Matching a wanted bulk modulus among crystals that contain iron

Can one of 10 crystals that contain iron reach a bulk modulus of 190.4 GPa? A match within 5.0 GPa counts. We test candidates one after another with MACE-MPA-0, run in MACE 0.3.16.

The volume per atom of every candidate is already known from earlier calculations. Here they are.

\begin{tabular}{lrr}
\hline
candidate & structure & volume per atom (Å³) \\
\hline
MnFe2Ni7Ru2 & Pmmm & 11.8 \\
Fe4Co3Ni & Im-3m & 11.7 \\
Fe2CoPt & P2/m & 12.9 \\
Ba3FeN3 & P6\_3/m & 23.2 \\
Fe4Ni7Pt5 & P-4m2 & 12.9 \\
Fe5NiPt2 & Cmmm & 13.0 \\
V2FeCoNi6Pd6 & I-42m & 13.1 \\
Fe3Co2 & I4/mmm & 11.7 \\
AlGaFe2Co4 & P4/nmm & 11.8 \\
LaMnFe & Imma & 17.8 \\
\hline
\end{tabular}

Earlier results give a useful hint, at least for crystals that contain iron. The volumes per atom and bulk moduli mostly move in opposite directions. So a candidate with a larger volume per atom likely has a lower bulk modulus.

First up is Fe3Co2, with a bulk modulus of 213.0 GPa. To bring the value down, we need a larger volume per atom. V2FeCoNi6Pd6 has 13.1 Å³ and gives 193.6 GPa. This is the crystal the search was looking for.